Our target is a mean nearest-neighbour distance of 3.009 Å for Pb4Se3S (I4/mmm), with a tolerance of 0.001 Å. The quantity to vary is the strain along [001] under uniaxial stress. Calculations are done with PBEsol in VASP 6.6.1. Runs are possible only at the settings 0, +0.75, +1.5 and +2.25 %.

At 0 %, the calculation gives 3.004 Å.

We have a value that is too low. It is known that stretching a crystal usually moves its atoms apart. That points the search toward +0.75 %. With +0.75 % we obtain 3.009 Å. This is within the tolerance. The search ends here.